The task is to find, among 11 crystals of two elements, a crystal with an effective electron mass of 0.377 mₑ, to within 0.040 mₑ. Each candidate is calculated separately with PBEsol in VASP. Earlier calculations provide a useful starting point. The table lists the minimum direct gap of every candidate.

| candidate | structure | minimum direct gap (eV) |
|---|---|---|
| MgS | zinc blende | 3.327 |
| SiO2 | Imma | 5.485 |
| B2Se3 | P3_121 | 1.563 |
| Na2S | antifluorite | 2.417 |
| CdSe | P6_3mc | 0.483 |
| PbTe | rock salt | 0.650 |
| CaSe | rock salt | 2.842 |
| ZnCl2 | Pna2_1 | 4.011 |
| YCl3 | P6_3/m | 3.983 |
| BaTe | rock salt | 1.789 |
| ZnO | P6_3/mmc | 0.942 |

A trend from earlier results guides the choice. Among crystals of two elements, those whose minimum direct gap is larger mostly have an effective electron mass that is larger.

1. The first candidate is ZnO, which gives 0.159 mₑ.
2. The result falls short of the target. So we look for a larger minimum direct gap and take BaTe, with 1.789 eV. Its result is 0.353 mₑ.

We are now within the tolerance, so this is the crystal the search was meant to find.